Calculations with r2SCAN in VASP were used to establish at which share of N replaced by O the lattice parameter c of HfTi3N4 (Cmmm) comes to 3.063 Å, with a tolerance of 0.001 Å. No settings other than 0, 6.25, 12.5 and 25 % are accessible in the calculations.

The search was started at 25 %, where a value of 3.082 Å was obtained. A value that was too high was obtained with the first run, which used an extreme setting. Settings on one side only are left to be tried. 12.5 % was run next and yielded 3.070 Å.

From a straight line through the last two points, the target is expected at approximately 5.2 %, so the nearest available setting, 6.25 %, was used next, giving 3.067 Å. The step was too small. A run further along, at 0 %, resulted in 3.062 Å. With this result inside the tolerance, the search was concluded after four runs.